Using PBE+D3(BJ) in VASP, we search for the pressure that brings the volume per atom of Sb4Te3S3 (C2/m) to 27.16 Å³, accepting any result within 0.10 Å³. The setup allows runs at 0, 1, 2 and 3 GPa only, and nothing in between.

A first run at 0 GPa yields 28.23 Å³. Our current value was too high. Physics helps here: pressure lowers the volume per atom. That fixes the side of the next setting, 2 GPa, and the run there gave 26.91 Å³.

Between 0 GPa and 2 GPa the value passes the target, so we tried 1 GPa next. The result is 27.51 Å³. The search ends without a match. The target, 27.16 Å³, falls between the results for the neighbouring settings 1 GPa and 2 GPa, and both lie outside the tolerance. We report 2 GPa, with 26.91 Å³, as the closest. A linear interpolation suggests the target would be reached at about 1.6 GPa.